You vary the biaxial strain in the (100) plane for Cd4Te3Se (Pmm2) until its density comes to 5.978 g/cm³ within 0.010 g/cm³. The calculations run in VASP 6.6.1 with PBEsol. For this task, you pick your runs from -4.5, -3, -1.5 and 0 % and from nothing else.

Run one uses 0 % and returns 5.798 g/cm³.

So far the result is too low. We know that stretching a crystal usually lowers its density. This tells us which side to search, and the next run uses -3 %, which gives 5.979 g/cm³. The value is within the tolerance, and the search ends after two runs.